**Search over pressure for a target lattice parameter c of Cd3Pb3B2C2 (P-6m2)**

This search looks for the pressure that gives Cd3Pb3B2C2 (P-6m2) a lattice parameter c of 14.235 Å, within 0.050 Å. All runs use PBE in VASP. The available settings are 0, 4, 8, 12 and 16 GPa. No others can be run.

Starting point: 0 GPa. Result: 14.587 Å.

The value so far is too high. It is known that pressure usually shortens the lattice parameters. So the next setting is 4 GPa. It gives 14.235 Å.

The target was 14.235 Å. This result is within the tolerance. No further runs are needed.